Among 11 crystals that contain carbon, a crystal with a maximum lasting d-shell moment of 0.06 μB, within 0.01 μB, is sought. The candidates are calculated individually with PBEsol+DMFT in w2dynamics. All calculations start from geometries previously relaxed with r2SCAN. The calculations assume a paramagnet at 600 K.

Earlier calculations provide the maximum instantaneous d-shell moment for every candidate, as given in the following table.

| candidate | structure | max. instantaneous moment of a d shell (μB) |
|---|---|---|
| ZrTi3C4 | Cmmm | 1.483 |
| VWSiC | Pmm2 | 1.817 |
| WMoSiC | Pmm2 | 1.724 |
| Ta3MoC4 | Pmmm | 1.736 |
| Nb2CN | Imm2 | 1.625 |
| HfMo2C3 | P-3m1 | 1.740 |
| V2GaC | R-3m | 1.800 |
| Ta5NbC3 | P31m | 1.679 |
| ZrNb3C4 | Cmmm | 1.653 |
| TiTa2AlC2 | P6_3/mmc | 1.519 |
| Ta2NbC3 | P-3m1 | 1.657 |

For crystals that contain carbon, previous results indicate that the maximum lasting d-shell moment is mostly larger where the maximum instantaneous d-shell moment is larger. The choice of candidates is guided accordingly.

1. Calculation begins with TiTa2AlC2, which gives 0.00 μB.
2. Since the value falls short of the target, the next candidate has a larger maximum instantaneous d-shell moment. This is ZrNb3C4 (1.653 μB), which yields 0.06 μB.

This candidate satisfies the target within the tolerance, which completes the search after two runs.